**A worked search: longitudinal speed of sound across crystals that contain bismuth**

Which of 10 crystals that contain bismuth has a longitudinal speed of sound of 4.9 km/s, to within 0.1 km/s? We calculate the longitudinal speed of sound for one candidate at a time, using PET-OMat-S in UPET.

Here is the volume per atom of each candidate, as found in earlier calculations.

```json
[
  {"candidate": "Al3Ga3Bi2N4", "structure": "Cm", "volume per atom (Å³)": 16.19},
  {"candidate": "CaCuBi", "structure": "P6_3mc", "volume per atom (Å³)": 24.36},
  {"candidate": "InBiN2", "structure": "R-3m", "volume per atom (Å³)": 15.00},
  {"candidate": "KNa2Bi", "structure": "Heusler", "volume per atom (Å³)": 31.76},
  {"candidate": "IrBi3", "structure": "Im-3", "volume per atom (Å³)": 29.61},
  {"candidate": "AlGaBi2", "structure": "P3m1", "volume per atom (Å³)": 33.82},
  {"candidate": "NiCu4AgBi2", "structure": "Pm", "volume per atom (Å³)": 16.84},
  {"candidate": "InBi", "structure": "zinc blende", "volume per atom (Å³)": 40.41},
  {"candidate": "Mg2CdBi2", "structure": "P-3m1", "volume per atom (Å³)": 29.67},
  {"candidate": "K2BiSbS4", "structure": "C2/m", "volume per atom (Å³)": 27.21}
]
```

Earlier results for crystals that contain bismuth show that those with a larger volume per atom mostly have a lower longitudinal speed of sound. We use this to guide our choice.

First, KNa2Bi: the calculation gives 2.7 km/s.

That falls short of the target, so we choose a candidate with a smaller volume per atom, namely Al3Ga3Bi2N4 at 16.19 Å³. The calculation gives 4.8 km/s.

This is within the tolerance, so this crystal is the one we were looking for.